### Screening crystals of three elements by minimum direct gap

In this exercise, the minimum direct gap of 11 crystals of three elements is calculated one at a time with PBE+D3(BJ) in GPAW 26.7.0 until one comes within 0.1 eV of 1.6 eV.

Known from earlier calculations, the formation energy of each candidate is given in the following table.

```
candidate         formation energy (eV/atom)
PIF4 (P4/nmm)                         -1.839
ZnSn7O8 (Cm)                          -1.300
CaB2I8 (P-3m1)                        -0.583
MgHgCl4 (P-4m2)                       -1.297
Ga3Te2Se (C2/m)                       -0.387
Al4Se3S3 (P2/m)                       -0.951
B4PN3 (Pmm2)                          -0.486
MgSn5O6 (P4mm)                        -1.489
CdSn5O6 (Cm)                          -1.266
Cs2RbI3 (I4/mmm)                      -1.793
GaInS2 (Pm)                           -0.661
```

The choice is guided by earlier results for crystals of three elements, where a smaller minimum direct gap is mostly found together with a higher formation energy.

First, ZnSn7O8 is calculated, giving 1.0 eV. With the value below the target, MgSn5O6 is chosen for its lower formation energy of -1.489 eV/atom. It yields 1.5 eV. Here the search ends, since this is the crystal we wanted.